### Finding the thickness of a film with (100) faces that gives VWN2 (Imm2) a chosen density of states near the Fermi level

Here we look for the thickness of a film with (100) faces at which the density of states near the Fermi level of VWN2 (Imm2) equals 0.42 states/eV per atom, within 0.02 states/eV per atom, based on PBEsol calculations in SIESTA. Runs are available only at the following settings: 4.2, 5.6, 7 and 8.4 Å.

The search starts at 7 Å, which gives 0.52 states/eV per atom.

Since the result lies above the target and one run says nothing about the trend, a second run is made at 4.2 Å. It yields 0.84 states/eV per atom.

The step went in the wrong direction, so the search turns around to 8.4 Å, which gives 0.42 states/eV per atom.

The result lies within the tolerance, and the search is finished.